The question now is at which strain along [010] under uniaxial stress the volume per atom of Sc2S3 (C2/m) reaches 21.46 Å³, to within 0.01 Å³. I answer it with PET-OMat-S calculations in UPET 0.3.1. Keep in mind that the only settings I am able to compute are -2.25, -1.5, -0.75 and 0 %.

Starting at -2.25 %, I find 21.29 Å³. So far the result is too low, and I know that stretching a crystal usually gives it more volume. That points me to -0.75 %. It gives 21.46 Å³. The result lies within the tolerance of the target, so I am done after two runs.